The task is to pick from 9 crystals of space group P3m1 that contain rhodium the one whose elastic constant C12 is 92 GPa, to within 3 GPa. Each candidate in turn is calculated with MACE-MPA-0, using MACE. From earlier calculations, the candidates have these formation energies:

```
candidate,formation energy (eV/atom)
AlCuRh,-0.2917
TiAlRh,-0.4903
Al3CoRh,-0.6475
Co3Rh2Ru,0.0831
Al2CuRh2,-0.5204
Co2NiRh,0.0581
Cu2PtRh,0.0065
CoRh7Ru6,0.0367
AlRhIr,-0.4710
```

For crystals of space group P3m1 that contain rhodium, earlier results show that a higher formation energy mostly goes with a higher elastic constant C12. This guides the choice.

Starting with Co2NiRh, we obtain 161 GPa.

We need to come down, so we choose AlCuRh, whose formation energy is lower, at -0.2917 eV/atom. This gives 90 GPa.

This crystal fits. No further candidate is needed.